At which biaxial strain in its plane does the minimum direct gap of WMoS4 (single layer) reach 1.41 eV, within 0.02 eV? r2SCAN calculations in GPAW 26.7.0 answer this. Only the settings 0, +1, +2 and +4 % can be computed.

The search starts at 0 %, which gives 1.82 eV. The opening run, at an extreme setting, gave too high a value. That leaves settings on a single side. Next is +2 %, with a result of 1.60 eV. A straight line through the last two runs reaches the target at about +3.7 %. The nearest available setting, +4 %, gives 1.41 eV. This is within the tolerance, so the search ends.